At which biaxial strain in its plane does the film height of NbWSe3S (single layer) reach 3.398 Å, within 0.005 Å? Calculations with GFN1-xTB in tblite answer this. The data set covers 0, +0.8, +1.6 and +3.2 % and no other settings.

At 0 %, the first run gives 3.489 Å. The first run used a setting at one end of the range. Its result was too high. Only settings on one side are left. The next run uses +1.6 % and gives 3.443 Å.

A linear estimate places the target at about +3.17 %. So the next run is at +3.2 %, which gives 3.397 Å. The result is within the tolerance, so no further run is needed.